### Searching crystals of space group I-4m2 for a given band gap

The aim is a crystal with a band gap of 0.316 eV, within 0.070 eV, chosen from 10 crystals of space group I-4m2. Candidates are calculated one by one with WC in SIESTA.

I start from the mean nearest-neighbour distance of the candidates, which is known from earlier calculations:

| candidate | mean nearest-neighbour distance (Å) |
|---|---|
| Hg3Te2Se | 2.7758 |
| GeBiSbTe4 | 3.0120 |
| In3SbN2 | 2.3239 |
| HfTiSiGeO8 | 1.7538 |
| AlGa2Sb3 | 2.6659 |
| Al2AgAsSe2 | 2.4777 |
| MgZn2Se3 | 2.4885 |
| Hg3TeS2 | 2.6147 |
| Zn3TeS2 | 2.4069 |
| Be2HgTe2Se | 2.4253 |

Within crystals of space group I-4m2, earlier results point to a trend: the mean nearest-neighbour distance and the band gap mostly move in opposite directions. I choose the next candidate with this in mind. For MgZn2Se3, the first candidate, I find 1.663 eV. The result is too high. The next candidate should have a larger mean nearest-neighbour distance, so I take GeBiSbTe4, with 3.0120 Å, and obtain 0.000 eV. From a linear estimate based on the last two results, the target should lie near a mean nearest-neighbour distance of 2.9125 Å. The closest remaining candidate is Hg3Te2Se (2.7758 Å). It gives 0.000 eV. Since the value lies below the target, I choose a crystal with a smaller mean nearest-neighbour distance. This is AlGa2Sb3 (2.6659 Å), which gives 0.352 eV. This is near enough to 0.316 eV, and I take this crystal as the one sought.